# Finding the pressure that gives FeNi4Ru3 (R-3m) the wanted lattice parameter a

So here's the problem: for FeNi4Ru3 (R-3m), what pressure gives a lattice parameter a of 5.135 Å, to within 0.003 Å? We'll work it out with PBE calculations in GPAW. We can only run the calculation at a fixed set of settings, namely 0, 2.5, 5 and 7.5 GPa.

At 0 GPa, the first calculation comes out at 5.175 Å. The value so far is too high. We know that pressure usually shortens the lattice parameters, so the next setting should lie on the side that corrects this. That points to 2.5 GPa, which gives 5.157 Å.

A straight line through the last two results hits the target at roughly 5.6 GPa. The nearest setting to that is 5 GPa, which gives 5.141 Å. We're closer but still short of the target, so we go on to 7.5 GPa. That gives 5.125 Å. Here we run out of settings. The target, 5.135 Å, falls between the results for 5 GPa and 7.5 GPa, which sit next to each other in the list, yet both miss the tolerance. The nearest is 5 GPa with 5.141 Å, and a linear estimate between them puts the target at roughly 5.9 GPa.